Which of 11 crystals that contain tin has a mean nearest-neighbour distance of 2.902 Å, within 0.040 Å? We calculate the mean nearest-neighbour distance with PBEsol in VASP 6.6.1, one candidate at a time. The known mean atomic mass of all candidates appears in the following table.

| candidate | mean atomic mass (u) |
|---|---|
| GeSn3Se4 (I4/mmm) | 93 |
| Sn2O3 (P2_1/c) | 57 |
| Cs4WSnCl12 (P4/mmm) | 70 |
| NiPd2Sn (P4/mmm) | 98 |
| Si6Ge7Sn (R3m) | 57 |
| ZnSn2PbO6 (R3) | 61 |
| Si2SnS5O (P1) | 39 |
| HgSnSe2 (P4/mmm) | 119 |
| NaLiMoSnO6 (R3) | 34 |
| Ni2CuSn (Pmm2) | 75 |
| Ba2ZrSnO6 (Fm-3m) | 58 |

Earlier results for crystals that contain tin guide the search. In these crystals, the mean nearest-neighbour distance is mostly larger when the mean atomic mass is higher. Starting with Si6Ge7Sn, we find a mean nearest-neighbour distance of 2.409 Å. Too low, so we pick a crystal with a higher mean atomic mass, namely GeSn3Se4 at 93 u. It yields 2.884 Å. The crystal thus fulfils the condition, and the search ends after two runs.